This study searches 15 crystals that contain gallium for a band gap of 3.2 eV within 0.2 eV. Each candidate is evaluated in turn with AM05 as implemented in VASP. The crystal structures had previously been relaxed with PBEsol.

For each candidate, the mean atomic mass is available in advance and is shown below.

```
candidate            mean atomic mass (u)
Ga3PO7 (R3m)                           32
AlGa4As3P2 (I-4m2)                     59
AlGa (CsCl type)                       48
ScAl3Ga2N6 (Cm)                        29
Ba2Ga2HgO6 (R-3m)                      65
ScGa2In3N6 (Cm)                        51
K3GaF6 (Fm-3m)                         30
AlGaIn2SbAs3 (Pmm2)                    84
GaIn2SbAs2 (Imm2)                      95
AlGaO3 (R3c)                           29
Al2GaN3 (P6_3mc)                       28
GaCu4AsO8 (I-4m2)                      38
Ga3InN4 (I4/mmm)                       48
La2AlGaSe6 (P4/mmm)                    85
AlGa2In3P6 (C2)                        58
```

For crystals that contain gallium, earlier data suggest that the band gap is mostly smaller where the mean atomic mass is higher, which is used to direct the search.

For the first candidate, GaCu4AsO8, the calculated band gap is 0.0 eV. Since the result lies below the target, the next candidate should have a lower mean atomic mass. The choice is Al2GaN3 (28 u), giving 3.2 eV. This crystal therefore meets the criterion of 3.2 eV, and the search concludes after two runs.